For TiNi2WSi4 (P2/m), the task is to tune the pressure until the volume per atom is 13.04 Å³ to within 0.03 Å³. The calculations were done with PET-OMat-S in UPET 0.3.1. Runs are limited to 0, 2, 4 and 8 GPa, and no other settings are available.

I started at 0 GPa and got 13.36 Å³. The current value is too high, and pressure lowers the volume per atom. That makes 2 GPa the sensible next step. It gave 13.19 Å³. A straight line through the last two runs hits the target at about 3.8 GPa. The nearest setting available is 4 GPa, which gives 13.03 Å³. That's within the tolerance, so the search is done.